# Pressure required for a target volume per atom in Sr2HfTiO6 (P4/mmm)

This search determines the pressure that gives Sr2HfTiO6 (P4/mmm) a volume per atom of 12.97 Å³ within 0.04 Å³. Each run is a PBE calculation in SIESTA. The available settings are limited to 0, 3, 6, 9 and 12 GPa.

Starting at 0 GPa, the result is 13.21 Å³. The next run uses 3 GPa and gives 12.98 Å³. It was chosen because the value so far is too high and pressure lowers the volume per atom. This is within the tolerance, and the search ends here.